This workflow searches for the biaxial strain in its plane that brings the mean nearest-neighbour distance of La2GeBr2 (single layer) to 3.036 Å (tolerance 0.001 Å). Each run is an LDA calculation in Quantum ESPRESSO. The workflow supports runs at the following settings only: 0, +0.8, +1.6 and +2.4 %.

The search begins with a run at 0 %. The result is 3.020 Å.

At this point the result is too low. It is known that stretching a crystal usually moves its atoms apart, so the search moves to +1.6 %, obtaining 3.036 Å.

With this value inside the tolerance, the workflow finishes.